Here is how I searched the 11 crystals that contain aluminium for one with a band gap of 2.121 eV, to within 0.100 eV. Each band gap was calculated separately with r2SCAN in VASP 6.6.1. For the structures, I took the ones previously relaxed with PBE.

The mean atomic mass, which did not need calculating, is given for each candidate in the table below.

```
candidate           mean atomic mass (u)
La2AlPtSn2 (Imm2)                    123
AlN (zinc blende)                     20
AlGa3Sb2P6 (P1)                       55
Ta6AlSiC4 (P-6m2)                     99
AlInBAs2P (C222_1)                    56
Al3PN2 (Cmc2_1)                       23
Al3In3Co2Au2 (Pm)                     94
La2AlNiO6 (C2/m)                      46
Al2NiCu (R3m)                         44
La2AlRuO6 (P4/mmm)                    50
Al2GaInN4 (Pm)                        37
```

The choice was guided by earlier results for crystals that contain aluminium, where those with a higher mean atomic mass mostly have a smaller band gap. For AlN, the first one I calculated, the result was 3.911 eV. This was too high, which called for a higher mean atomic mass. I chose AlInBAs2P at 56 u, and the result was 0.766 eV. The last two results, joined by a straight line, point to a mean atomic mass of about 40 u. Among the remaining crystals Al2GaInN4 is closest, with 37 u, and it gave 2.171 eV. This is therefore the crystal the search was meant to find, reached after three runs.